# The minimum direct gap of GeC (wurtzite) as a function of pressure

We want to find the pressure at which GeC (wurtzite) has a minimum direct gap of 3.13 eV, to within 0.02 eV. The calculations use GFN1-xTB in tblite. Calculations can be done at 0, 1.5, 3 and 4.5 GPa and at no other settings.

A first run at 0 GPa comes out at 2.98 eV. We started at the edge of the range and landed too low. From here the search can only go one way, so we try 3 GPa. This gives 3.19 eV. Drawing a straight line through the last two results, we expect the target at about 2.1 GPa. At 1.5 GPa, the nearest setting we can use, the result is 3.09 eV. There is no setting that meets the target. It lies between the results for 1.5 GPa and 3 GPa, and neither is close enough. We keep 1.5 GPa as the closest, with 3.09 eV, and note that a linear interpolation gives about 2.1 GPa for 3.13 eV.